# On the pressure at which Al7NiPt2Ru4 (P4mm) attains a set lattice parameter a

The search concerns Al7NiPt2Ru4 (P4mm): which pressure gives a lattice parameter a of 2.999 Å, within 0.001 Å? It is carried out with r2SCAN in GPAW 26.7.0. Only the settings 0, 2, 4 and 6 GPa can be used for runs.

First, 4 GPa is tried, giving 3.008 Å. The value so far is too high. Since pressure usually shortens the lattice parameters, 6 GPa was run next. It gave 2.999 Å. The search is complete after two runs: at 6 GPa, the result is 2.999 Å.